LiSiNO (Pca2_1): the thickness of a film with (100) faces that gives the wanted band gap

The aim is a band gap of 3.587 eV for LiSiNO (Pca2_1), within 0.007 eV. The thickness of a film with (100) faces required is searched for with PBEsol in VASP. No settings other than 5.2, 7.8, 10.4 and 13 Å were considered in the runs.

The first calculation, at 7.8 Å, results in 3.531 eV. This is too low, and the direction of the required change is not known from one run, so a second run is made at 10.4 Å. It gives 3.589 eV. This result lies within the tolerance, so no further runs are made.